# Search over biaxial strain in the (001) plane for the band gap of Sc2GaInS6 (Cm)

Search over biaxial strain in the (001) plane for Sc2GaInS6 (Cm). Target band gap: 1.792 eV ± 0.005 eV. Method r2SCAN+rVV10, program VASP 6.6.1. Before this step, each structure was relaxed with PBEsol. The grid of settings is fixed at -2, -1, 0, +1 and +2 %, so every run has to use one of these.

The first calculation, at 0 %, returns 1.776 eV. The value is below target. To find the direction, a second run at -1 % gives 1.749 eV.

The last two runs put the target at about +0.6 % on a straight line. The closest setting, +1 %, gives 1.791 eV. The target is met within tolerance after three runs. No further runs.